Task: find the strain along [110] under uniaxial stress at which Si (diamond) has a mean nearest-neighbour distance of 2.3367 Å ± 0.0001 Å, using LDA in ABINIT. Only -2.4, -1.2, 0, +1.2 and +2.4 % are available as settings for the runs.

The run at 0 % comes first and returns 2.3358 Å.

So far the result is too low, and stretching a crystal usually moves its atoms apart. The search therefore moves to +1.2 % and obtains 2.3364 Å.

The value moved toward the target without reaching it. Going further, to +2.4 %, gives 2.3369 Å.

No setting reaches the target 2.3367 Å within the tolerance. The target lies between the results for the neighbouring settings +1.2 % and +2.4 %, and the closer one is +2.4 % with 2.3369 Å. Linear interpolation puts the target at about +1.9 %.

Below are the runs described above, in order of execution.

| strain (%) | mean nearest-neighbour distance (Å) |
|---|---|
| 0 | 2.3358 |
| 1.2 | 2.3364 |
| 2.4 | 2.3369 |